The search concerns 9 films that contain arsenic, and the goal is an electron affinity of 4.27 eV, within 0.02 eV. With PW91 in SIESTA, the candidates are calculated one at a time. Geometries were taken from an earlier relaxation with PBEsol. As a starting point, the band gap of each candidate is taken from earlier calculations and shown in the table.

```
candidate          crystal structure    film  band gap (eV)
ZnSnSbAs(11-20)                  R3m   4.3 Å          0.721
Ga2AsN(11-20)                   P3m1   5.4 Å          0.609
LiAsSe2(010)                      Cc   5.4 Å          0.998
Al2GaIn2As5(010)                  Cm   6.2 Å          0.407
AlGa2AsP2(11-20)                P3m1   7.8 Å          1.180
In3SbAs2(100)                  I-4m2   6.6 Å          0.245
GaIn2SbAs2(11-20)               P3m1   4.3 Å          1.477
Al2GaAs3(100)                   Imm2   8.0 Å          1.137
GaAs(110)                zinc blende  10.1 Å          0.844
```

In the search that follows, one guide is the trend seen earlier for films that contain arsenic: where the band gap is larger, the electron affinity is mostly smaller.

The first candidate is AlGa2AsP2(11-20), whose electron affinity comes out at 4.06 eV. Being too low, the value points to a smaller band gap. Accordingly, LiAsSe2(010) (0.998 eV) is calculated next, giving 4.27 eV. That matches the target of 4.27 eV within the tolerance, so this is the crystal that was looked for.